Finding the biaxial strain in the (001) plane that gives ThNi2Ge2 (I4/mmm) a chosen density

Here the biaxial strain in the (001) plane serves as the setting to be tuned. The goal is a density of 9.60 g/cm³ for ThNi2Ge2 (I4/mmm), within 0.01 g/cm³, as calculated with SevenNet-l3i5 in SevenNet 0.13.0. Runs could be carried out at -0.75, 0, +0.75 and +1.5 % and at no other setting.

The initial setting is 0 %. It gives 9.65 g/cm³. The value obtained so far was too high. It is known that stretching a crystal usually lowers its density. The next run therefore used +0.75 %, on the side this points to. It gave 9.60 g/cm³. The run at +0.75 % gives 9.60 g/cm³, which meets the target. In total, two runs were needed.